Search among crystals that contain bismuth for a set effective electron mass

Question: which of 12 crystals that contain bismuth has an effective electron mass of 0.35 mₑ, within 0.03 mₑ? The effective electron mass is calculated for one candidate at a time, with PBEsol in ABINIT.

The table below gives the minimum direct gap of the candidates as found in earlier calculations.

| candidate | structure | minimum direct gap (eV) |
|---|---|---|
| BiF3 | ReO3 type | 3.00 |
| Ca3BiCl3 | Pm-3m | 1.65 |
| KMgBi | P4/nmm | 0.45 |
| ZnPbBi2O6 | R3 | 1.91 |
| LaBiO4 | C2/c | 0.93 |
| NbBiO4 | Cmmm | 1.38 |
| LiSn2BiO6 | R3 | 2.73 |
| YBiO4 | C2/c | 0.76 |
| Cs2LiBiBr6 | Fm-3m | 3.23 |
| ZnGeBi2O6 | R3 | 3.21 |
| LuBiO4 | C2/c | 0.52 |
| KTi2BiO6 | P4/mmm | 2.27 |

Choice of candidate uses a trend from earlier results: among crystals that contain bismuth, those with a larger minimum direct gap mostly have a larger effective electron mass.

For NbBiO4, taken first, the effective electron mass is 0.53 mₑ.

Since the value is too high, a crystal with a smaller minimum direct gap is chosen next. This is YBiO4, with 0.76 eV, and it gives 0.31 mₑ.

On a linear estimate, the required minimum direct gap is about 0.87 eV. The nearest remaining crystal, LaBiO4 with 0.93 eV, gives 0.37 mₑ.

This is the crystal that was looked for, so the search stops here.